Finding the biaxial strain in the (001) plane that gives Cu2ZnSnS4 (I-4) the wanted volume per atom

The aim is to find the biaxial strain in the (001) plane at which Cu2ZnSnS4 (I-4) has a volume per atom of 20.30 Å³, to within 0.02 Å³. Each run uses r2SCAN+SOC in the unnamed code. Results can be obtained at 0, +1.2, +2.4 and +3.6 %, but not at intermediate settings.

At 0 %, the starting point, the result is 19.82 Å³.

The value so far is too low. Since stretching a crystal usually gives it more volume, the next setting is +1.2 %. It gives 19.99 Å³.

A straight line through the last two runs reaches the target at about +3.4 %. The nearest available setting is +3.6 %, which gives 20.31 Å³.

The search ends here, after three runs. The result is within the tolerance.